Lattice parameter a of AlIn3Sb4 (Pmm2) as a function of share of Sb replaced by As, and where it meets the target

For AlIn3Sb4 (Pmm2), the aim is to find the share of Sb replaced by As at which the lattice parameter a becomes 4.28 Å, within 0.02 Å. This was done with PBE, using VASP. I should say that runs are possible at 0, 37.5, 50, 87.5 and 100 % and at nothing in between.

I started at 50 %, which gave 4.44 Å. This is above the target, but a single run doesn't show which way to move. A second run at 87.5 % gave 4.34 Å. The direction was right, but the step was too small. The next run, at 100 %, gave 4.29 Å. That meets the target within the tolerance, so there was no need to go further. In all, the search used three runs.

The runs described so far are listed below in the order they were made.

| share replaced (%) | a (Å) |
|---|---|
| 50 | 4.44 |
| 87.5 | 4.34 |
| 100 | 4.29 |